## Setting the lattice parameter b of TaNbN2 (C2/m) by varying the pressure

Calculations with PBE in SIESTA are used to find the pressure at which the lattice parameter b of TaNbN2 (C2/m) equals 3.1067 Å within 0.0009 Å. The choice is limited to 0, 1.5, 3 and 6 GPa, since calculations are possible at these settings and at no others.

The search begins at 0 GPa, with a result of 3.1115 Å. It is known that pressure usually shortens the lattice parameters. Because the current value is too high, the next run used 1.5 GPa and obtained 3.1071 Å. Since the result is within the tolerance, the search ends.